A screen of films that contain selenium for a chosen ionisation energy

Target: an ionisation energy of 5.938 eV, within 0.080 eV, from a pool of 15 films that contain selenium. Each run covers one candidate, using r2SCAN in the unnamed code.

From earlier calculations, the mean nearest-neighbour distance of every candidate is already known:

```json
[
  {"candidate": "ZnHgSe2(100)", "crystal structure": "Pna2_1", "film": "7.2 Å", "mean nearest-neighbour distance (Å)": 2.44},
  {"candidate": "Cd5SeS4(11-20)", "crystal structure": "R3m", "film": "8.5 Å", "mean nearest-neighbour distance (Å)": 2.50},
  {"candidate": "SnSeS(110)", "crystal structure": "Imma", "film": "5.3 Å", "mean nearest-neighbour distance (Å)": 2.52},
  {"candidate": "Zn2Cd2SeS3(11-20)", "crystal structure": "R3m", "film": "6.0 Å", "mean nearest-neighbour distance (Å)": 2.37},
  {"candidate": "Zn5TeSe2S2(100)", "crystal structure": "Imm2", "film": "8.0 Å", "mean nearest-neighbour distance (Å)": 2.37},
  {"candidate": "KNaSe(110)", "crystal structure": "half-Heusler", "film": "5.2 Å", "mean nearest-neighbour distance (Å)": 2.97},
  {"candidate": "Cd3Hg2SeS4(100)", "crystal structure": "I-4m2", "film": "6.3 Å", "mean nearest-neighbour distance (Å)": 2.51},
  {"candidate": "Ba6Sn3Pb3Se4O14(100)", "crystal structure": "–", "film": "9 Å, Se at the surface", "mean nearest-neighbour distance (Å)": 2.25},
  {"candidate": "BeSe(110)", "crystal structure": "zinc blende", "film": "3.7 Å", "mean nearest-neighbour distance (Å)": 2.13},
  {"candidate": "Sr2Fe2Se2OF2(100)", "crystal structure": "I4/mmm", "film": "4.0 Å", "mean nearest-neighbour distance (Å)": 2.31},
  {"candidate": "ZnCd4Te4Se(100)", "crystal structure": "I-4m2", "film": "6.7 Å", "mean nearest-neighbour distance (Å)": 2.69},
  {"candidate": "Cd2Hg3Te3Se2(010)", "crystal structure": "Cm", "film": "9.2 Å", "mean nearest-neighbour distance (Å)": 2.67},
  {"candidate": "Hg2SeS(11-20)", "crystal structure": "P3m1", "film": "10.6 Å", "mean nearest-neighbour distance (Å)": 2.56},
  {"candidate": "TlAgSe(010)", "crystal structure": "Pnma", "film": "6.9 Å", "mean nearest-neighbour distance (Å)": 2.74},
  {"candidate": "Ag2HgGeSe4(100)", "crystal structure": "I-42m", "film": "5.9 Å", "mean nearest-neighbour distance (Å)": 2.41}
]
```

Among films that contain selenium, a larger mean nearest-neighbour distance has mostly gone with a lower ionisation energy in earlier results, and the search uses this as a guide.

First up is TlAgSe(010): 4.896 eV. Too low. Moving to a smaller mean nearest-neighbour distance, we try ZnHgSe2(100) (2.44 Å) and get 5.774 eV. The value lies below the target. Next is Ag2HgGeSe4(100), whose mean nearest-neighbour distance of 2.41 Å is smaller, and it gives 5.892 eV. Here the search ends, since this is the crystal that was looked for.